## A target minimum direct gap among crystals that contain germanium

The aim is to find which of 9 crystals that contain germanium has a minimum direct gap of 5.542 eV, within 0.100 eV. The minimum direct gap is calculated for one candidate at a time with r2SCAN in GPAW 26.7.0.

Below, the table lists the mean atomic mass of each candidate, which is already known.

<table>
<tr><th>candidate</th><th>structure</th><th>mean atomic mass (u)</th></tr>
<tr><td>K2GeSnCl6</td><td>Pm</td><td>48.2</td></tr>
<tr><td>GeO2</td><td>Pbcn</td><td>34.9</td></tr>
<tr><td>Si2Ge2Sn</td><td>Cm</td><td>64.0</td></tr>
<tr><td>HfGe3O8</td><td>P2/m</td><td>43.7</td></tr>
<tr><td>Si3GeO8</td><td>P3m1</td><td>23.7</td></tr>
<tr><td>Si14GeSn</td><td>P-4m2</td><td>36.5</td></tr>
<tr><td>ZnAg2GeSe2S2</td><td>Fmm2</td><td>72.0</td></tr>
<tr><td>ScInSiGeO7</td><td>P1</td><td>33.9</td></tr>
<tr><td>CdCu2GeSe4</td><td>I-42m</td><td>78.5</td></tr>
</table>

For crystals that contain germanium, earlier results show that a higher mean atomic mass mostly goes with a smaller minimum direct gap, and the choice of candidates followed this trend.

1. For the first candidate, Si2Ge2Sn, the result is 0.755 eV.
2. This is too low, so a crystal with a lower mean atomic mass is next: Si3GeO8, whose mean atomic mass is 23.7 u. It gives 5.531 eV.

This crystal is therefore the one the search was looking for.